This section searches 14 crystals of space group Amm2 for one whose density of states near the Fermi level is 1.03 states/eV per atom, within 0.03 states/eV per atom. Each candidate is calculated separately with revPBE in SIESTA. These calculations used structures relaxed in advance with PBEsol.

Known values of the mean atomic mass for all candidates are given in the table.

| candidate | mean atomic mass (u) |
|---|---|
| Ta2W3CN4 | 98.15 |
| Ga2W2BC | 88.32 |
| In2W2BC | 103.36 |
| Hf3TiN2 | 101.89 |
| PdPt5Ge3 | 144.41 |
| MnWC2 | 65.70 |
| Mn2Fe5Co | 56.00 |
| MnWSi2 | 73.74 |
| Mn2Fe5Ni | 55.97 |
| Mn2Fe5Pt | 73.02 |
| Fe3Co4Ni | 57.74 |
| Al2W2BC | 74.08 |
| MnWB2 | 65.10 |
| PdRuSi | 78.52 |

The choice was guided by a trend found in earlier results for crystals of space group Amm2: where the mean atomic mass is higher, the density of states near the Fermi level is mostly lower.

The first candidate is Ta2W3CN4, with a calculated density of states near the Fermi level of 0.33 states/eV per atom.

To raise the result, a candidate with a lower mean atomic mass is selected: Mn2Fe5Ni (55.97 u), giving 1.46 states/eV per atom.

A straight line through the last two results puts the target at a mean atomic mass of about 72.02 u. Of the remaining candidates, Mn2Fe5Pt comes nearest, with 73.02 u, and gives 1.06 states/eV per atom.

This crystal is therefore the one sought.